### Finding a chosen minimum direct gap among crystals that contain gallium

Here the question is which of 14 crystals that contain gallium gives a minimum direct gap of 1.301 eV. A deviation of 0.100 eV is allowed. The minimum direct gap is calculated candidate by candidate, using HSEsol in VASP 6.6.1. A separate method was used for the structures. They were relaxed with PBE first.

Each candidate comes with a known mean atomic mass. The values are listed here.

```
candidate,mean atomic mass (u)
GaInBN3 (P3m1),39.56
Sc7GaN8 (P2/m),31.03
GaIn3P4 (P-43m),67.26
AlGa2SbP2 (P3m1),58.36
Al4GaSbAs4 (R3m),59.91
Ga2SbP (P-4m2),73.05
AlGa2N3 (P3m1),34.74
GaIn2N3 (I-4m2),56.90
GaN (wurtzite),41.87
Cs2GaAgBr6 (Fm-3m),92.28
CaGa2P2 (P6_3/mmc),48.29
GaP (wurtzite),50.35
La2GaInO6 (R-3),55.84
Ga2InN3 (P-3m1),49.38
```

For crystals that contain gallium, earlier results link two properties. When the mean atomic mass is higher, the minimum direct gap is mostly smaller. The search follows this trend.

1. AlGa2SbP2 is calculated first. The result is 0.337 eV.
2. Too low. The next candidate needs a lower mean atomic mass. That is CaGa2P2, at 48.29 u. Its result is 1.370 eV.

That is close enough to 1.301 eV. So this crystal is the answer. It took two runs.